The question is this. At what strain along [111] under uniaxial stress does the mean nearest-neighbour distance of AlAs (zinc blende) reach 2.403 Å, within 0.002 Å? We answer it with LDA calculations in CP2K. Runs are only possible at -3, -2, -1 and 0 %.

A first calculation at 0 % gives 2.438 Å. The result so far is too high. Physics gives a guide here: stretching a crystal usually moves its atoms apart. Following it, we choose -1 % and obtain 2.426 Å. On a straight line through the last two results, the target lies at about -2.9 %. At -3 %, the nearest available setting, we get 2.403 Å. The result falls within the tolerance. No further runs are needed.